# Searching among crystals that contain carbon for a target band gap

Calculations with PBEsol0 in PySCF are used to identify which of 8 crystals that contain carbon has a band gap of 2.202 eV, to within 0.090 eV. They are done one candidate at a time. The calculations use structures that had previously been relaxed with r2SCAN.

The table below lists the candidates together with their mean atomic mass, which is already known.

<table>
<tr><th>candidate</th><th>structure</th><th>mean atomic mass (u)</th></tr>
<tr><td>SiGe2C3</td><td>P3m1</td><td>34.90</td></tr>
<tr><td>Ge2SnC3</td><td>P3m1</td><td>50.00</td></tr>
<tr><td>TiC</td><td>zinc blende</td><td>29.94</td></tr>
<tr><td>SnC</td><td>zinc blende</td><td>65.36</td></tr>
<tr><td>HfC</td><td>zinc blende</td><td>95.25</td></tr>
<tr><td>SiC</td><td>P-6m2</td><td>20.05</td></tr>
<tr><td>Sc3TlC</td><td>Pm-3m</td><td>70.25</td></tr>
<tr><td>Y3TlC</td><td>Pm-3m</td><td>96.62</td></tr>
</table>

In earlier results for crystals that contain carbon, the mean atomic mass and the band gap mostly move in opposite directions: a higher mean atomic mass goes with a smaller band gap. This is used to select the next candidate. For Sc3TlC, taken first, the result is 0.000 eV. Since the value lies below the target, SiC follows, with its lower mean atomic mass of 20.05 u. It yields 2.172 eV. With this value the target of 2.202 eV is met within the tolerance, and this crystal is taken as the one sought.